Calculations with rev-vdW-DF2 in VASP 6.6.1 are made one candidate at a time to find which of 13 crystals of space group R3m has an effective electron mass of 0.12 mₑ, within 0.02 mₑ. The table lists the minimum direct gap of the candidates, as obtained in earlier calculations.

```
candidate	minimum direct gap (eV)
BiSbTeSe2	0.3
NbPb3PO8	2.9
ZnSn3O4	1.5
WTe2	1.1
YbGeBiCl	0.8
BN	4.7
SnPbI2Br2	2.0
GaIn3Se2S2	0.3
Zn3PbO4	0.9
SrSnS3	0.6
TaPb3PO8	2.9
AgBiPCl	1.3
Ge4SnTe4S	0.6
```

As a guide, earlier data on crystals of space group R3m show that the effective electron mass is mostly larger for those whose minimum direct gap is larger.

For YbGeBiCl, the first candidate, the effective electron mass comes out as 0.23 mₑ. The result is too high. The next candidate, BiSbTeSe2, has a smaller minimum direct gap (0.3 eV) and gives 0.12 mₑ. The target of 0.12 mₑ is met by BiSbTeSe2, at 0.12 mₑ. The search took two runs.